Question: at which share of In replaced by Y does the band gap of In2O3 (Pbcn) reach 6.68 eV, within 0.20 eV? Calculations with PBE0 in VASP 6.6.1 are used to answer it. The crystal structures had been relaxed with r2SCAN before these calculations. Only the following settings can be checked: 0, 25, 62.5, 75 and 100 %.

At 0 %, the starting point, the result is 3.22 eV. Too low at the extreme setting means every candidate left lies on one side of it. The next run uses 25 % and returns 4.08 eV.

The trend is right but the step was too small, so 62.5 % was tried next, giving 5.39 eV. Drawing a straight line through the last two results puts the target near 99 %. At 100 %, the nearest setting available, the result is 6.74 eV. The result meets the target (6.68 eV) within tolerance. Search complete.

The table below gives every run from this memo, in order of execution.

```
share replaced (%)	band gap (eV)
0	3.22
25	4.08
62.5	5.39
100	6.74
```